Task for Se (P3_121): tune the isotropic strain until the pressure hits −1.6 GPa, within 0.1 GPa. All runs use PBE in the unnamed code. We can run the calculations only at -1.55, -0.33, +0.71, +2.86 and +4.95 %.

First run at −0.33 %: 0.1 GPa.
So far the value is too high, and compressing the lattice raises the pressure. This points to +2.86 % as the next setting. It gives −1.0 GPa.
From the last two runs a straight line gives roughly +4.6 %. We take +4.95 % as the nearest setting. Result: −1.5 GPa.
That lies close enough to −1.6 GPa, and the search ends after three runs.